# Basal-plane phonon-limited resistivity at 300 K of HfH2 (I4/mmm) as a function of biaxial strain in the (001) plane

At which biaxial strain in the (001) plane does the basal-plane phonon-limited resistivity at 300 K of HfH2 (I4/mmm) come to 12.4 μΩ cm, within 0.2 μΩ cm? Runs with r2SCAN in the unnamed code were made to find out. Runs were possible only at the following settings: -0.8, 0, +0.8 and +1.6 %.

A first run at 0 % gave 13.0 μΩ cm. The result exceeded the target, but a single run gave no direction. A second run at +0.8 % gave 12.1 μΩ cm. Results for 0 % and +0.8 %, neighbouring settings, fell on either side of 12.4 μΩ cm, both outside the tolerance, so no setting was found. The result for +0.8 %, 12.1 μΩ cm, was the closest. On a straight line between the two results the target would be reached at about +0.53 %.